# Search over pressure for the lattice parameter c of Ag3Bi2SbS6 (P-3m1)

Target: a lattice parameter c of 19.027 Å for Ag3Bi2SbS6 (P-3m1), to within 0.040 Å. Variable: pressure. Calculations: PBE, VASP 6.6.1. Calculations are available only at 0, 1.5, 3 and 6 GPa.

The search begins at 1.5 GPa with a result of 18.791 Å.

The result is too low. The next setting, 0 GPa, was taken on the side indicated by the fact that pressure usually shortens the lattice parameters. It gave 19.017 Å.

This satisfies the tolerance for the target value 19.027 Å, and the search ends after two runs.